This search covers 12 crystals of space group P-6m2. We seek a density of 3.24 g/cm³ within 0.30 g/cm³. Each candidate is calculated in turn with PET-OMAD-S in UPET 0.3.1. We already know the mean atomic mass of all candidates. The table shows it.

| candidate | mean atomic mass (u) |
|---|---|
| BaScGeH | 63.98 |
| La2Ru6Si3Ge | 86.76 |
| MgBC | 15.71 |
| Au2SnBi | 180.41 |
| TiNbAlC | 44.94 |
| LiMg4As3 | 41.12 |
| ZrHf2MoN4 | 75.02 |
| Cd3Ge3B2C2 | 60.08 |
| Ga5Hg | 91.53 |
| ZrTiVN | 51.01 |
| Ti6AlSiC4 | 32.53 |
| TaInSe2 | 113.43 |

This trend holds for crystals of space group P-6m2 in earlier results: a higher mean atomic mass mostly means a higher density. It guides the next choice.

1. A first calculation, for Ti6AlSiC4, gives 4.47 g/cm³.
2. Too high, so a crystal with a lower mean atomic mass is tried: MgBC, at 15.71 u, which gives 3.05 g/cm³.

It meets the target within the tolerance. The search ends after two runs.